## Looking for a target maximum zone-centre phonon frequency without LO shift among crystals that contain oxygen

The question here is which of 11 crystals that contain oxygen has a maximum zone-centre phonon frequency without LO shift of 415.3 cm⁻¹, within 10.0 cm⁻¹. We calculate the maximum zone-centre phonon frequency without LO shift for one candidate at a time with PBE+U in the unnamed plane-wave code.

From previous calculations, we already know the mean nearest-neighbour distance of every candidate. They are listed below.

```
candidate	mean nearest-neighbour distance (Å)
GaInCu2O4 (P-3m1)	1.9434
Sr2ZrNbO6 (P4/mmm)	2.2147
TiGeO4 (Cmmm)	1.9330
HfGeO4 (F-43m)	1.7840
La2HfPbO6 (R-3)	2.2064
Li2ZrWO6 (P4/m)	2.0325
Li2O (Pn-3m)	1.8044
Na2O (Pn-3m)	2.1847
HfGeO4 (Cmmm)	1.9596
La2TiPbO6 (R-3)	2.1284
SrCeO3 (P3m1)	2.3077
```

To choose among the candidates, we lean on earlier results for crystals that contain oxygen. In those, a larger mean nearest-neighbour distance mostly came with a lower maximum zone-centre phonon frequency without LO shift.

First up is Li2O, with a maximum zone-centre phonon frequency without LO shift of 719.1 cm⁻¹. That is too high, so we pick a crystal with a larger mean nearest-neighbour distance next: Na2O, whose mean nearest-neighbour distance is 2.1847 Å. It gives 412.9 cm⁻¹. This crystal meets the target of 415.3 cm⁻¹ within the tolerance, and the search ends.